Locating the share of F replaced by Cl at which Rb2KAsF6 (Fm-3m) reaches a target density

We search for the share of F replaced by Cl at which the density of Rb2KAsF6 (Fm-3m) reaches 3.0 g/cm³ within 0.1 g/cm³, using PBEsol calculations in GPAW. The available settings are limited to 0, 50, 83.3 and 100 %.

A first run at 100 % gives a value of 2.7 g/cm³.

Because the first run already sits at the end of the available range and its result is too low, the search continues on the one remaining side with 50 %, which yields 3.0 g/cm³. The search therefore ends after two runs, since the result falls within the tolerance.